A crystal with the wanted density among crystals of space group Cm that contain nitrogen

Goal: find which of 12 crystals of space group Cm that contain nitrogen has a density of 9.7 g/cm³, within 0.3 g/cm³. We calculate the density one candidate at a time with r2SCAN in VASP 6.6.1.

Each candidate comes with a known mean atomic mass, as follows:

```
candidate    mean atomic mass (u)
ZrTa3Nb2N3                     96
TiWN                           82
Al3Ga4P3N4                     36
Al6GaAs6N                      50
Hf2TaN3                        97
Al3GaPN3                       28
Ga4N3F3                        38
Nb3VN5                         44
CdGe2SnN4                      54
ZrHfTi2MoN5                    53
TaNb4N5                        62
Al4Sb3N                        61
```

Earlier results for crystals of space group Cm that contain nitrogen show that those with a higher mean atomic mass mostly have a higher density. This guides the choice of candidates. We start with Al4Sb3N and get 4.3 g/cm³. The result lies below the target. Next is ZrTa3Nb2N3, whose mean atomic mass is higher (96 u), and it yields 11.6 g/cm³. Linear estimate: a mean atomic mass of about 87 u. Nearest remaining candidate: TiWN (82 u). Result: 11.3 g/cm³. Since the value is too high, we try TaNb4N5, which has a lower mean atomic mass (62 u). Result: 9.5 g/cm³. Target reached: TaNb4N5 gives 9.5 g/cm³, after four runs.